# Finding a target minimum optical phonon frequency among crystals of the CdI2 type

Using rev-vdW-DF2 in VASP 6.6.1, we calculate the minimum optical phonon frequency of candidates from a set of 9 crystals of the CdI2 type, one at a time, until one lies within 3.00 cm⁻¹ of 95.19 cm⁻¹.

From earlier calculations we already know the mean nearest-neighbour distance of every candidate. The values are collected here:

\begin{tabular}{lr}
\hline
candidate & mean nearest-neighbour distance (Å) \\
\hline
CoBr2 & 2.57 \\
SnTe2 & 3.07 \\
PtSe2 & 2.54 \\
Nb2C & 2.19 \\
BaSn2 & 3.14 \\
HfO2 & 2.10 \\
HfTe2 & 2.88 \\
MnI2 & 2.89 \\
TaSe2 & 2.61 \\
\hline
\end{tabular}

Earlier results for crystals of the CdI2 type show that those with a larger mean nearest-neighbour distance mostly have a lower minimum optical phonon frequency. We use this to guide the choice.

1. The first candidate is Nb2C, and its minimum optical phonon frequency comes out as 153.10 cm⁻¹.
2. That is too high, so we move to a crystal with a larger mean nearest-neighbour distance: PtSe2, at 2.54 Å. It gives 158.71 cm⁻¹.
3. The result for PtSe2 breaks the rule of thumb, a reminder that the mean nearest-neighbour distance is not the only factor. The search continues. We are above the target. The next crystal, MnI2, has a larger mean nearest-neighbour distance (2.89 Å) and gives 63.26 cm⁻¹.
4. Drawing a straight line through the last two points, we expect the target near a mean nearest-neighbour distance of 2.77 Å. We pick HfTe2 (2.88 Å), the nearest remaining, and get 95.12 cm⁻¹.

This is the one we were looking for, found after four runs.